# Finding the shear strain between [110] and [001] that gives C (diamond) the wanted phonon-limited hole mobility at 300 K

We look for the shear strain between [110] and [001] that gives C (diamond) a phonon-limited hole mobility at 300 K of 5533 cm²/(V s), within 600 cm²/(V s). Each run is a PBEsol calculation in Quantum ESPRESSO. The mobility also draws on other calculations: HSE06 bands from VASP, and GGA electron–phonon couplings from Quantum ESPRESSO. Pick the setting from this list: 0, +1.5, +3 and +4.5 %. Other values cannot be run.

We start at 0 %. The result is 2622 cm²/(V s).
Our first run took an end setting. The value came out too low. So we can only move in one direction. We try +3 % and get 7263 cm²/(V s).
A straight line through the last two points crosses the target near +1.9 %. The closest setting we can run is +1.5 %. It gives 4161 cm²/(V s).
We stop here. The target of 5533 cm²/(V s) lies between the values from +1.5 % and +3 %, and no setting lies between them. Both values are outside the tolerance. +1.5 % comes closest with 4161 cm²/(V s). Interpolation gives an estimate of about +2.2 %.